Which of the crystals that contain titanium has the wanted volume per atom?

Which of 11 crystals that contain titanium has a volume per atom of 9.775 Å³, within 0.400 Å³? We calculate the volume per atom with PBEsol in SIESTA 5.4.2, one candidate at a time.

Our starting point is the mean atomic mass of each candidate, listed below.

```
candidate,structure,mean atomic mass (u)
Ti2NbCN2,Amm2,38.11
TiMoCN,P3m1,42.46
Rb2TiBr2Cl4,Imm2,57.82
Ti3Ru4,I4/mmm,78.27
Ti3NbSi4,Pmmm,43.61
Ti2NbAl6,C222,38.95
ZrTiN,Pmn2_1,51.03
Sr2Ti2Sb2OF2,I4/mmm,63.17
TiO2,I4_1/amd,26.62
Sr2ZrTiO6,I4/m,41.03
Ti3Ag,P6_3/mmc,62.87
```

For crystals that contain titanium, earlier results link a higher mean atomic mass to a larger volume per atom in most cases. We let this steer the search.

We begin the search with Rb2TiBr2Cl4 and obtain 27.197 Å³.

Too high. A lower mean atomic mass should help, so we try Ti2NbCN2 (38.11 u) and get 9.992 Å³.

So this is the crystal we want. The search takes two runs in total.